Sought: a crystal, out of 13 crystals that contain arsenic, whose density is within 0.200 g/cm³ of 5.438 g/cm³. Method: PET-OMAD-S. Program: UPET. One candidate per run.

Candidates and their known mean atomic mass:

| candidate | mean atomic mass (u) |
|---|---|
| CdAs (rock salt) | 93.67 |
| Al5GaAsP5 (Pmm2) | 36.20 |
| Al3B3As2N4 (Cm) | 26.60 |
| Ga5InAs5N (P3m1) | 71.00 |
| CdHgAs4 (P222_1) | 102.11 |
| SrAg4SbAs (R3m) | 102.25 |
| Nb5VAs2 (P-4m2) | 83.16 |
| Al2GaSbAs2 (P3m1) | 65.88 |
| Al5B2Sb2As5 (R3m) | 55.33 |
| MoAs2 (C2/m) | 81.93 |
| GaInSbAs (Ima2) | 95.31 |
| TaNbAs2 (R-3m) | 105.92 |
| Rb3As (P6_3/mmc) | 82.83 |

Among crystals that contain arsenic, a higher mean atomic mass mostly goes with a higher density, according to earlier results. The choice of the next candidate follows this trend. Starting with CdAs gives 7.215 g/cm³. The value is above the target. The next candidate, Ga5InAs5N, has a lower mean atomic mass (71.00 u) and gives 5.451 g/cm³. This is within the tolerance of the target, so this crystal is the one sought.